The shear strain between [001] and [110] at which SiO2 (rutile) reaches a given mean nearest-neighbour distance

The question here is what shear strain between [001] and [110] brings the mean nearest-neighbour distance of SiO2 (rutile) to 1.7549 Å, within 0.0008 Å. Runs with r2SCAN in the unnamed plane-wave code are used to find it. Within this data set, results can only be looked up at 0, +1.5, +3 and +4.5 %.

At 0 %, the first calculation gives 1.7600 Å.

The first run used a setting at one end of the available range, and its value came out too high. Only settings on one side of it remain, so the next run uses +3 %. It gives 1.7492 Å.

Drawing a straight line through the last two results puts the target near +1.4 %. The closest setting that can be used is +1.5 %, and it gives 1.7546 Å.

This is within the tolerance, and the search ends after three runs.